### Finding the biaxial strain in the (0001) plane that gives In3AsP2 (P3m1) a chosen density

We want to find the biaxial strain in the (0001) plane at which In3AsP2 (P3m1) has a density of 4.99 g/cm³, within 0.01 g/cm³. To find it, we use calculations with GFN1-xTB, carried out in tblite. Calculations are available only at the following settings: -2, -1, 0, +1 and +2 %.

A first run at 0 % yields 4.92 g/cm³. The value so far is too low. Since stretching a crystal usually lowers its density, the next setting should lie on the side this indicates, so we try -2 %. It gives 5.05 g/cm³. Taking the last two runs and joining them with a straight line, we expect the target at roughly -1.1 %. The closest available setting, -1 %, gives 4.99 g/cm³. This is within the tolerance of the target, so the search ends here.